The question here is at which pressure the change in volume per atom of CaCu2Si2 (I4/mmm) reaches -4.93 %, within 0.20 %. Calculations with LDA in CP2K are used to answer it. Calculations are available only at the following settings: 2, 4, 6 and 8 GPa.

Starting at 2 GPa, the result is -1.79 %. Starting at the limit of the range, the first run gave too high a value. The remaining settings all lie on one side of it. Of these, 4 GPa comes next. Its run gives -3.43 %. Following a straight line through the previous two results leads to about 5.8 GPa, so the next run is at 6 GPa. It gives -4.92 %. With that, the target is met within the tolerance, and the search ends.